Objective: identify which of 13 crystals that contain germanium has a Young's modulus of 130.29 GPa, within 6.00 GPa. The Young's modulus is calculated with PET-OMat-S in UPET, one candidate at a time. Known volumes per atom of the candidates, from earlier calculations, are as follows.

| candidate | volume per atom (Å³) |
|---|---|
| Ni3Pd3Si2Ge (P-6) | 13.063 |
| Si4Ge3C (P-43m) | 18.436 |
| TlGeI3 (cubic perovskite) | 41.561 |
| Hf2TaNbGe4 (Pmmm) | 17.997 |
| Si4Ge5Pb (Cm) | 23.828 |
| Mg8SiGe2Sn (I4/mmm) | 22.876 |
| Si14GeSn (P-42m) | 21.386 |
| Si5Ge6Sn (Pmm2) | 23.075 |
| MoGe2C3 (P6_3mc) | 12.507 |
| Si2GeC3 (I-4m2) | 11.021 |
| GeSnO4 (Cmmm) | 11.167 |
| Hf5GeN8 (R-3m) | 12.898 |
| Zr2TaGe6 (C222) | 17.688 |

Guide for crystals that contain germanium: a larger volume per atom mostly means a lower Young's modulus, according to earlier results.

1. Ni3Pd3Si2Ge is calculated first. Its Young's modulus is 156.38 GPa.
2. The result is above the target, so the next candidate has a larger volume per atom: Zr2TaGe6, at 17.688 Å³. It gives 198.23 GPa.
3. Against the rule of thumb, Zr2TaGe6 moved the result away from the target. The volume per atom does not determine the outcome alone. The search goes on. Since the value exceeds the target, Si4Ge5Pb is chosen next for its larger volume per atom of 23.828 Å³. Result: 96.63 GPa.
4. By a linear estimate from the last two results, the target lies at a volume per atom near 21.794 Å³. Si14GeSn, at 21.386 Å³, is the closest remaining candidate and gives 135.61 GPa.

This crystal meets the target of 130.29 GPa within tolerance. The search ends after four runs.